## Tuning the volume per atom of TaInSe4 (P-6m2) through the pressure

To see where the volume per atom of TaInSe4 (P-6m2) comes to 22.98 Å³ within 0.06 Å³, I varied the pressure and calculated each case with optB88-vdW in VASP 6.6.1. Runs are possible only at 0, 0.5, 1 and 2 GPa.

The first calculation was at 0 GPa. It came out at 24.26 Å³. The value so far was too high. Since pressure lowers the volume per atom, I knew which side to go to, and the next run at 1 GPa gave 23.54 Å³. A linear estimate from the two latest runs gives about 1.78 GPa. The nearest available setting is 2 GPa, and there the result was 22.98 Å³. This is close enough to 22.98 Å³, and the search ended with that run.